Crystals of space group Pm screened for minimum direct gap

The task is to find, among 12 crystals of space group Pm, one with a minimum direct gap of 1.69 eV, within 0.10 eV. Candidates are calculated one by one with r2SCAN in the unnamed plane-wave code. We start from earlier calculations of the mean nearest-neighbour distance. The table gives it for every candidate.

| candidate | mean nearest-neighbour distance (Å) |
|---|---|
| Al2GaBN4 | 1.74 |
| Ga4SbAsP2 | 2.41 |
| Mg2ZnCdS4 | 2.40 |
| AlInSbAs | 2.58 |
| Zr2BiAs3S12 | 2.29 |
| Si2Ge3SnN8 | 1.79 |
| Si4GeSnN8 | 1.76 |
| ScAl2GaN4 | 1.92 |
| Si7PbC8 | 1.90 |
| Mg2ZnCdO4 | 1.99 |
| Al5B3N8 | 1.69 |
| MgScGaSnN4 | 2.01 |

The choice is guided by earlier results. For crystals of space group Pm, a larger mean nearest-neighbour distance mostly means a smaller minimum direct gap. The first candidate is Ga4SbAsP2. Its minimum direct gap comes out at 0.33 eV. The result is below the target, so we pick a crystal with a smaller mean nearest-neighbour distance. This is MgScGaSnN4, with 2.01 Å. It yields 1.67 eV. This is within the tolerance. The search is complete.